To identify the share of Rh replaced by In giving a shear modulus of 47 GPa (tolerance 1 GPa) for CuRhO2 (R-3m), we performed PBEsol calculations in VASP 6.6.1 at several settings. Runs are available at 0, 33.3, 66.7 and 100 % and at no other settings.

Starting at 33.3 %, we obtain 40 GPa.

Since the first value is below the target and its dependence on the setting is not yet known, a second run at 0 % was made. The result is 46 GPa. As this falls within the tolerance, the search stops, having taken two runs in total.